Task: find which of 9 crystals of space group P6/mmm has an elastic constant C11 of 211.34 GPa, within 10.00 GPa. The elastic constant C11 is calculated for one candidate at a time, with PBEsol in VASP 6.6.1.

The candidates and their mean nearest-neighbour distance, as found in earlier calculations, are as follows.

```
candidate	mean nearest-neighbour distance (Å)
YHg2	2.958
SrAl2	2.911
SrGa2	2.792
Hf3TiB8	2.007
NiPd	2.469
MgB2	2.008
Cu2Mo	2.443
RhPb	2.771
SrIn2	3.105
```

For crystals of space group P6/mmm, earlier results show a trend: those with a larger mean nearest-neighbour distance mostly have a lower elastic constant C11. The search uses this. We start with SrGa2. Result: 113.74 GPa. Too low. Next is a crystal with a smaller mean nearest-neighbour distance: NiPd, at 2.469 Å. It gives 253.68 GPa. Too high. We choose RhPb, with a larger mean nearest-neighbour distance of 2.771 Å. It gives 216.40 GPa. This is the crystal that was looked for. The search ends after three runs.